Here we search for a band gap of 1.793 eV, within 0.200 eV, among 9 crystals of space group I-42d. Candidates are calculated one at a time with PBEsol in the unnamed plane-wave code.

From earlier calculations we already know the volume per atom of every candidate. Here they are:

<table>
<tr><th>candidate</th><th>volume per atom (Å³)</th></tr>
<tr><td>ScAlN2</td><td>12.24</td></tr>
<tr><td>CdSiBi2</td><td>33.00</td></tr>
<tr><td>InCuSe2</td><td>24.07</td></tr>
<tr><td>CO2</td><td>7.59</td></tr>
<tr><td>CdGeP2</td><td>22.12</td></tr>
<tr><td>NaPN2</td><td>10.81</td></tr>
<tr><td>Hg2TeSe</td><td>31.55</td></tr>
<tr><td>SnO2</td><td>22.08</td></tr>
<tr><td>Lu2GeTe</td><td>34.51</td></tr>
</table>

Among crystals of space group I-42d, earlier results show the band gap mostly falling as the volume per atom rises: a larger volume per atom usually means a smaller band gap. This guides the search.

Starting with Hg2TeSe, we get a band gap of 0.000 eV. That is too low, so the next candidate should have a smaller volume per atom: InCuSe2, with 24.07 Å³. It gives 0.000 eV. The result is below the target. We therefore pick a crystal with a smaller volume per atom, SnO2 (22.08 Å³), and get 2.360 eV. The last two results, joined by a straight line, point to a volume per atom of about 22.56 Å³. Among those left, CdGeP2 is closest at 22.12 Å³. It gives 0.814 eV. This is where the search stops without a match. Going by the results so far and the rule we used to pick candidates, the crystal we want should have a volume per atom between 22.08 Å³ and 22.12 Å³. None of the untried candidates falls in that window. The closest we got was SnO2, with 2.360 eV.